Calculations with SevenNet at the SevenNet-0+D3(BJ) level were used to find the strain along [010] under uniaxial stress for which the density of Zr3HfSe6S2 (Pm) lies within 0.008 g/cm³ of 5.729 g/cm³. I could run the calculations only at the following settings: -3, -1.5, 0, +1.5 and +3 %.

At 0 %, the first calculation yielded 5.807 g/cm³. The last result was too high, and because stretching a crystal usually lowers its density, the following run used +3 %. It returned 5.733 g/cm³. The result meets the target of 5.729 g/cm³ within the tolerance, which ended the search after two runs.